# Finding the biaxial strain in its plane that gives InSbTe3 (single layer) a chosen mean nearest-neighbour distance

We want to know at which biaxial strain in its plane the mean nearest-neighbour distance of InSbTe3 (single layer) comes to 3.029 Å, allowing a deviation of 0.001 Å. Calculations with MACE-MPA-0 in MACE give the answer. Calculations are available at 0, +0.8, +1.6 and +3.2 % and at no other settings.

The first run, at 0 %, gives 3.001 Å. At this point the value is too low. It is known that stretching a crystal usually moves its atoms apart, so the search moves to +1.6 %. The result there is 3.014 Å.

The last two runs define a straight line, which crosses the target at about +3.45 %. At +3.2 %, the nearest available setting, the result is 3.029 Å. This meets the tolerance, and the search finishes.

For reference, the following table collects every run from this section in the order they were made.

| strain (%) | mean nearest-neighbour distance (Å) |
|---|---|
| 0 | 3.001 |
| 1.6 | 3.014 |
| 3.2 | 3.029 |